Determination of the pressure at which PbTe (rock salt) reaches a target minimum direct gap

The question is at which pressure the minimum direct gap of PbTe (rock salt) equals 0.690 eV, to within 0.005 eV. It is answered by PBE calculations carried out in Elk 10.4.9. Structures used in these calculations had been relaxed with PBEsol. Runs are available only at the following settings: 0, 0.5, 1, 1.5 and 2 GPa.

At 0 GPa, the calculated value is 0.714 eV. Run 1 was made at an extreme setting, and its result was too high. The search therefore continues on one side only, with 0.5 GPa. Result: 0.690 eV. The result agrees with the target of 0.690 eV within the tolerance. The search is complete after two runs.